We calculate the substitution energy of 12 silver-doped crystals one after the other with PBE in VASP 6.6.1, until a value lies within 0.100 eV of 1.035 eV.

For each candidate, the distance to the site's neighbours is known from earlier calculations:

```json
[
  {"candidate": "ZnGeO3", "crystal structure": "R-3", "defect": "Ag-doped, cell of 40 atoms", "mean distance to neighbours (Å)": 2.1818},
  {"candidate": "TlBi2", "crystal structure": "P6/mmm", "defect": "Ag-doped, cell of 36 atoms", "mean distance to neighbours (Å)": 3.6171},
  {"candidate": "Mg2ZnS3", "crystal structure": "Immm", "defect": "Ag-doped, cell of 30 atoms", "mean distance to neighbours (Å)": 2.6770},
  {"candidate": "ZrCd2", "crystal structure": "cubic Laves", "defect": "Ag-doped, cell of 24 atoms", "mean distance to neighbours (Å)": 2.7944},
  {"candidate": "Ti2CdNiO6", "crystal structure": "R3", "defect": "Ag-doped, cell of 40 atoms", "mean distance to neighbours (Å)": 2.3371},
  {"candidate": "SrZrGa4Pd4", "crystal structure": "P4mm", "defect": "Ag-doped, cell of 30 atoms", "mean distance to neighbours (Å)": 2.6926},
  {"candidate": "Co3RhSi4", "crystal structure": "R3", "defect": "Ag-doped, +1.6% biaxial strain in the (0001) plane, cell of 32 atoms", "mean distance to neighbours (Å)": 2.6588},
  {"candidate": "Cu2Sb", "crystal structure": "P4/nmm", "defect": "Ag-doped, −1.5% biaxial strain in the (001) plane, cell of 24 atoms", "mean distance to neighbours (Å)": 2.7829},
  {"candidate": "ScCu2", "crystal structure": "I4/mmm", "defect": "Ag-doped, cell of 27 atoms", "mean distance to neighbours (Å)": 2.7892},
  {"candidate": "Mg2Zn3O5", "crystal structure": "R-3m", "defect": "Ag-doped, cell of 40 atoms", "mean distance to neighbours (Å)": 2.2929},
  {"candidate": "PtSb", "crystal structure": "NiAs type", "defect": "Ag-doped, cell of 32 atoms", "mean distance to neighbours (Å)": 2.8582},
  {"candidate": "ZnTe", "crystal structure": "zinc blende", "defect": "Ag-doped, cell of 32 atoms", "mean distance to neighbours (Å)": 2.7558}
]
```

Earlier results show a trend for silver-doped crystals. Those whose distance to the site's neighbours is larger mostly have a lower substitution energy, and this guides the selection.

The first candidate is Ag-doped Co3RhSi4, with a substitution energy of 3.174 eV.

Above target, so the search moves to Ag-doped TlBi2, with a larger distance to the site's neighbours (3.6171 Å), and obtains 0.540 eV.

To bring the value up, Ag-doped PtSb is chosen for its smaller distance to the site's neighbours of 2.8582 Å. It yields 0.990 eV.

This is the crystal the search was looking for.